**Finding a wanted volume per atom among crystals of space group I4_1/amd**

The search covers 8 crystals of space group I4_1/amd. The goal is a volume per atom of 13.51 Å³ within 1.00 Å³, calculated for each candidate in turn with PBE in VASP 6.6.1.

The table gives the mean atomic mass, already known, for every candidate.

```
candidate	mean atomic mass (u)
NdCo9Si2	60.90
BaNa4N2	36.76
CsReSe4	105.83
ZnCr2O4	33.34
CsReO4	63.85
Cu2GeO4	37.67
MgZnO2	30.42
CsReS4	74.56
```

Among crystals of space group I4_1/amd, those with a higher mean atomic mass mostly have a larger volume per atom in earlier results, and this guides our choice.

For CsReSe4, the first candidate, you obtain 40.87 Å³. That is too high, so the next candidate has a lower mean atomic mass: NdCo9Si2, with 60.90 u. It gives 12.38 Å³. A linear estimate from the last two results points to a mean atomic mass near 62.68 u. The closest remaining candidate is CsReO4 (63.85 u), which yields 23.23 Å³. None of the untried candidates has a mean atomic mass between 60.90 u and 63.85 u, the range that the results and the search rule point to. The search therefore ends without a match after three runs. The closest value comes from NdCo9Si2: 12.38 Å³.